## Searching films that contain indium for a given electron affinity

To find which of 10 films that contain indium reaches an electron affinity of 4.03 eV (within 0.05 eV), I calculated candidates one after the other using r2SCAN+rVV10 in VASP. Relaxation of the structures was done earlier, with PBEsol.

Here is the band gap for each candidate, taken from earlier calculations:

| candidate | crystal structure | film | band gap (eV) |
|---|---|---|---|
| AlGaInP3(010) | Imm2 | 4.0 Å | 2.028 |
| InAs(110) | – | 9 Å, As at the surface | 1.163 |
| AlIn2Sb2As(11-20) | P3m1 | 8.9 Å | 1.124 |
| CsInSe3(100) | P2_1/c | 8.0 Å | 2.198 |
| In2TeS(100) | Pmn2_1 | 6.3 Å | 0.359 |
| Al3InBi3As(010) | Cm | 8.9 Å | 0.807 |
| GaInN2(11-20) | P3m1 | 10.1 Å | 1.009 |
| GaInAsP(11-20) | – | 8 Å, As at the surface | 1.694 |
| In2IBr(010) | Amm2 | 9.3 Å | 1.549 |
| InN(10-10) | wurtzite | 9.2 Å | 0.461 |

Earlier results for films that contain indium show that those with a larger band gap mostly have a smaller electron affinity, so I used that to guide the choice. First up was AlGaInP3(010), with a result of 3.71 eV. That is too low, so the next candidate needed a smaller band gap: In2IBr(010), with 1.549 eV. It gave 3.50 eV. Against the rule of thumb, In2IBr(010) took the result further from the target, which shows that the band gap isn't all that matters. Since the result was too low, I moved to a crystal with a smaller band gap, GaInN2(11-20) (1.009 eV), and got 4.57 eV. A linear estimate from the last two results gives a band gap of about 1.282 eV. The nearest candidate still left was InAs(110) (1.163 eV), which gave 4.00 eV. Since this is within the tolerance, this crystal is the answer, found after four runs.